Adjusting thickness of a film with (100) faces to reach a set ionisation energy for ZnGeN2 (Pna2_1)

Objective: an ionisation energy of 5.61 eV ± 0.01 eV for ZnGeN2 (Pna2_1), reached by adjusting the thickness of a film with (100) faces. Method: PBE, run in VASP. Only 5.5, 8.3, 11 and 13.8 Å are available as settings for the runs.

Run 1 at 8.3 Å: 5.51 eV. Below target. A run at 11 Å is added to determine the direction and returns 5.48 eV. The step was in the wrong direction. A run at 5.5 Å, on the other side, returns 5.61 eV. This is within tolerance of the target, and the search ends.